# Selecting from crystals of three elements by band gap

Among 8 crystals of three elements, we look for one with a band gap of 1.99 eV within 0.08 eV, calculating candidates one at a time with PBE in VASP.

The formation energy of each candidate, known from earlier calculations, is listed below.

| candidate | structure | formation energy (eV/atom) |
|---|---|---|
| SnSiO4 | Pnc2 | -1.9957 |
| Pb4SeS3 | C2/m | -0.5469 |
| SrCu2O2 | I4_1/amd | -1.3908 |
| NiAgF4 | Cmmm | -1.4406 |
| TiWO5 | Pmm2 | -2.4179 |
| AgSbTe2 | R-3m | -0.0880 |
| Mg3ZnO4 | R-3m | -2.3714 |
| Al2CoMo | P4/mmm | -0.3338 |

Since earlier results for crystals of three elements show that a higher formation energy mostly goes with a smaller band gap, the choice follows this trend. The first candidate, Al2CoMo, gives 0.00 eV. The value falls short of the target, so SnSiO4, with a lower formation energy of -1.9957 eV/atom, comes next and gives 2.08 eV. The value exceeds the target, so NiAgF4, with a higher formation energy of -1.4406 eV/atom, comes next and gives 0.00 eV. The search stopped without a match. A formation energy between -1.9957 eV/atom and -1.4406 eV/atom would be expected from the results and the guiding rule, but no candidate left to try falls in that range. The value closest to it was 2.08 eV, obtained for SnSiO4.